On the strain along [010] under uniaxial stress needed for a given band gap in RbTaO3 (C2/m)

Calculations with PBEsol in CP2K are used to find at which strain along [010] under uniaxial stress the band gap of RbTaO3 (C2/m) comes to 3.484 eV, within 0.007 eV. Runs could be performed at 0, +1.2, +2.4 and +3.6 % and at no other settings.

To begin with, a run at 0 % gives 3.570 eV.
With the first run placed at the extreme end of the range and its result too high, the search could only move in one direction. +1.2 % was therefore tried next, giving 3.531 eV.
A straight line through the last two runs reaches the target at about +2.6 %. The nearest available setting is +2.4 %, which gives 3.484 eV.
Since this is within the tolerance of the target value, the search was complete after three runs.